Share of Cu replaced by Ag as a means of setting the volume per atom of CuSbS2 (Pnma)

At which share of Cu replaced by Ag does the volume per atom of CuSbS2 (Pnma) reach 20.902 Å³, within 0.200 Å³? Calculations with HSE06 in VASP are used to answer this. Calculations are available at 0, 25, 50, 75 and 100 % and at no other settings.

We begin at 25 %, where the calculation yields 21.662 Å³. Because one result cannot indicate the direction, and this one lies above the target, a second point at 50 % is calculated. It comes out at 22.454 Å³. A linear estimate from the last two results puts the target near 1 %. The closest setting that can be used is 0 %, where the result is 20.955 Å³. This lies within the tolerance of the target, and the search ends after three runs.